We search 15 crystals of space group Imm2 for a Debye temperature of 498.4 K within 20.0 K, running MACE-MPA-0 in MACE 0.3.16 for one candidate after another.

Known values of mean nearest-neighbour distance from earlier calculations are collected here for all candidates.

```json
[
  {"candidate": "B3SbAsP", "mean nearest-neighbour distance (Å)": 2.07},
  {"candidate": "CaRu2PbO6", "mean nearest-neighbour distance (Å)": 2.10},
  {"candidate": "HfTa2V2C5", "mean nearest-neighbour distance (Å)": 2.17},
  {"candidate": "AlGaTlP3", "mean nearest-neighbour distance (Å)": 2.43},
  {"candidate": "Al4GaP5", "mean nearest-neighbour distance (Å)": 2.38},
  {"candidate": "SiSn", "mean nearest-neighbour distance (Å)": 2.55},
  {"candidate": "ZrTiNbN3", "mean nearest-neighbour distance (Å)": 2.18},
  {"candidate": "ZnAl2Ga2CdO8", "mean nearest-neighbour distance (Å)": 1.97},
  {"candidate": "Zr3MoN2", "mean nearest-neighbour distance (Å)": 2.18},
  {"candidate": "HfTi3NbN5", "mean nearest-neighbour distance (Å)": 2.13},
  {"candidate": "SiGeSn2O8", "mean nearest-neighbour distance (Å)": 1.87},
  {"candidate": "CoTc3", "mean nearest-neighbour distance (Å)": 2.60},
  {"candidate": "Mg2CdSe2S", "mean nearest-neighbour distance (Å)": 2.53},
  {"candidate": "B3SbP2", "mean nearest-neighbour distance (Å)": 2.03},
  {"candidate": "Al3In2Sb4As", "mean nearest-neighbour distance (Å)": 2.67}
]
```

For crystals of space group Imm2, earlier results link a larger mean nearest-neighbour distance to a lower Debye temperature in most cases. This trend guides which candidate is tried next. For ZnAl2Ga2CdO8, the first candidate, the calculated Debye temperature is 531.9 K. That is too high, so a crystal with a larger mean nearest-neighbour distance comes next: B3SbP2, with a mean nearest-neighbour distance of 2.03 Å. It gives 527.2 K. A straight line through the last two results puts the target at a mean nearest-neighbour distance of about 2.40 Å. Of the remaining candidates, Al4GaP5 comes nearest (2.38 Å) and gives 489.6 K. With this result, the sought crystal is found and the search is complete.